# Finding the right share of Sc replaced by Al for a chosen maximum zone-centre vibration frequency in ScN (rock salt)

For ScN (rock salt), the aim is a maximum zone-centre vibration frequency of 632.58 cm⁻¹, within 9.00 cm⁻¹. The question is what share of Sc replaced by Al gets there, and PBEsol calculations in Quantum ESPRESSO 7.5 answer it. Not every setting is open to calculation. Runs can be carried out at 0, 25, 50, 75 and 100 % only.

To begin with, a calculation at 100 % yields 710.18 cm⁻¹. With the first run at a limit of the range and its value too high, the remaining candidates all lie on one side. Trying 75 % next gives 699.49 cm⁻¹. Closer, but not close enough. Pushing on to 50 % gives 629.87 cm⁻¹. Close enough: the search is complete.